At which biaxial strain in its plane does the minimum direct gap of TlI (single layer) come to 2.523 eV, within 0.010 eV? This was determined from PBE+SOC calculations performed in FLEUR. Prior to these calculations, all structures were relaxed with r2SCAN. Runs are available at 0, +1.5, +3 and +4.5 % and at no other settings.

The first run was performed at +3 % and gave 2.598 eV. As this exceeds the target and the direction of change was not yet known, we performed a further calculation at +4.5 %, which yielded 2.647 eV. The last two results, joined by a straight line, point to about +0.7 %. A calculation at the nearest available setting, 0 %, gave 2.487 eV. A linear estimate based on the last two runs places the target near +1.0 %. We therefore calculated at +1.5 %, the closest available setting, and obtained 2.545 eV. No setting met the tolerance. The target of 2.523 eV lies between the results for 0 % and +1.5 %, which are neighbouring settings, but neither result is close enough. The nearer of the two is +1.5 %, with 2.545 eV, and linear interpolation between them places the target at about +0.9 %.